Finding a given formation energy among crystals of space group P4mm

The question is which of 10 crystals of space group P4mm has a formation energy of −1.58 eV/atom, within 0.08 eV/atom. The formation energy is calculated with r2SCAN in VASP, one candidate at a time. Previous calculations provide the mean nearest-neighbour distance for all candidates, as follows:

```
candidate   mean nearest-neighbour distance (Å)
TiTaCo3Ru3                               2.5738
YScAl2N4                                 1.9875
HfTiCN                                   2.1856
Ru4GeP                                   2.3227
HfSnPb2O6                                2.1429
HfPbSb2S2                                2.7025
CuPtMo2                                  2.6369
NbAlRhW                                  2.6899
ZrHfPb2O6                                2.1333
Ca4InBi                                  3.2544
```

Among crystals of space group P4mm, a larger mean nearest-neighbour distance has mostly gone with a higher formation energy in earlier results. That guided the choice here. HfSnPb2O6 comes first. The calculation gives −2.23 eV/atom. That is too low, so the next candidate has a larger mean nearest-neighbour distance: Ru4GeP, at 2.3227 Å. It gives −0.11 eV/atom. A straight line through the last two results puts the target at a mean nearest-neighbour distance of about 2.1980 Å. Of those left, HfTiCN comes nearest (2.1856 Å), and it gives −1.55 eV/atom. This is the crystal I was looking for, so the search ends here.